## How we picked a crystal by its elastic constant C33 from crystals of space group R3m

The question was which of 11 crystals of space group R3m had an elastic constant C33 of 122.16 GPa, within 7.00 GPa. We calculated the elastic constant C33 one candidate at a time, with SevenNet-l3i5 in SevenNet.

Earlier calculations had already given us the mean nearest-neighbour distance of all the candidates. They are listed here.

<table>
<tr><th>candidate</th><th>mean nearest-neighbour distance (Å)</th></tr>
<tr><td>Al3In2As3P2</td><td>2.478</td></tr>
<tr><td>Ga3In2Sb5</td><td>2.734</td></tr>
<tr><td>GaInFeO4</td><td>2.023</td></tr>
<tr><td>Ga7Sb2As5</td><td>2.507</td></tr>
<tr><td>GaInSb2</td><td>2.751</td></tr>
<tr><td>In4AsP2N</td><td>2.439</td></tr>
<tr><td>CdPbTe2</td><td>2.944</td></tr>
<tr><td>AlInSbN</td><td>2.170</td></tr>
<tr><td>NbSi7C8</td><td>1.910</td></tr>
<tr><td>InAg2AuPd</td><td>2.844</td></tr>
<tr><td>BeGeAs2</td><td>2.320</td></tr>
</table>

Earlier work on crystals of space group R3m had shown that a larger mean nearest-neighbour distance mostly meant a lower elastic constant C33, so we chose accordingly.

We picked GaInFeO4 to start with, and it came out at 217.79 GPa.

It was too high, so we went for a crystal with a larger mean nearest-neighbour distance. That was BeGeAs2, at 2.320 Å, and it came out at 144.74 GPa.

A straight line through the last two results put the target at a mean nearest-neighbour distance of about 2.412 Å. Of the crystals left, In4AsP2N came nearest, with 2.439 Å, and it gave 120.92 GPa.

So this crystal was the one, and the search ended.